For CaF2 (fluorite), we searched for the pressure at which the lattice parameter a equals 5.43 Å to within 0.01 Å, using PBE as implemented in VASP 6.6.1. Runs could be performed only at 0, 4, 8 and 16 GPa.

At 0 GPa, the first calculation yields 5.52 Å. Our value is too high. We know that pressure usually shortens the lattice parameters, so the next setting to try is 8 GPa, and it yields 5.36 Å.

Fitting a straight line to the last two points gives an estimate of about 4.5 GPa. The next run is at the nearest available setting, 4 GPa, and gives 5.43 Å. This is within the tolerance of the target, and the search ends here.